Among 13 nitrogen-doped crystals, one with a gap between filled and empty levels of 0.685 eV ± 0.050 eV is to be found. PBE calculations in the unnamed plane-wave code are made for one candidate at a time. For reference, change in volume per atom is listed below for all candidates, taken from calculations made earlier.

```
candidate   crystal structure                                                            defect  change in volume (%)
SrAg4PbO4                  C2                                         N-doped, cell of 30 atoms                 0.458
LuScSi2O7                  C2                                         N-doped, cell of 33 atoms                 0.830
Sc2O3                    C2/m                                         N-doped, cell of 30 atoms                 0.702
SnP2O7                    P-1                                         N-doped, cell of 40 atoms                 0.211
CdCu2SnS4               I-42m                                         N-doped, cell of 32 atoms                -2.789
ScInSiGeO7                 P1                                         N-doped, cell of 33 atoms                 0.881
Al2CS                     R3m                                         N-doped, cell of 64 atoms                -0.810
SiO2                   rutile  N-doped, +1% biaxial strain in the (001) plane, cell of 24 atoms                 0.535
LuGaIn2O6                  R3                                         N-doped, cell of 40 atoms                 0.454
LaPO4                I4_1/amd                                         N-doped, cell of 36 atoms                 0.610
Li2PdO2                  Immm                                         N-doped, cell of 45 atoms                 0.480
Al2S3                      Cc                                         N-doped, cell of 30 atoms                -1.383
In2PO5                    P-1                                         N-doped, cell of 32 atoms                -0.011
```

For nitrogen-doped crystals, earlier results indicate that the gap between filled and empty levels is mostly larger when the change in volume per atom is larger. This trend was applied when selecting candidates.

A first calculation for N-doped LuScSi2O7 yields 1.274 eV. The value lies above the target, and a candidate with a smaller change in volume per atom is taken: N-doped Al2CS (-0.810 %), which gives 0.000 eV. The linear estimate from the last two results is a change in volume per atom of about 0.072 %. The remaining candidate nearest to that is N-doped In2PO5, at -0.011 %, and it gave 0.370 eV. Following a straight line through the last two results, a change in volume per atom of about 0.669 % should fit. N-doped Sc2O3, with 0.702 %, is the nearest remaining and gives 0.665 eV. The search is complete at this point. The crystal sought is this one, found after four runs.